I ask at which biaxial strain in the (001) plane the volume per atom of ZrHfNbN3 (Imm2) reaches 11.745 Å³, within 0.020 Å³, and answer this with PBE calculations in GPAW. The settings available to me were -0.8, 0, +0.8 and +1.6 %, and I have no results in between.

At +0.8 %, the first calculation yields 11.633 Å³. At this point my result was too low. It is known that stretching a crystal usually gives it more volume, so the next setting I chose was +1.6 %, and it yielded 11.746 Å³. This is close enough to 11.745 Å³ to meet the tolerance, and I stopped there. Between the runs, interpolation gives about +1.593 % as the setting for exactly 11.745 Å³.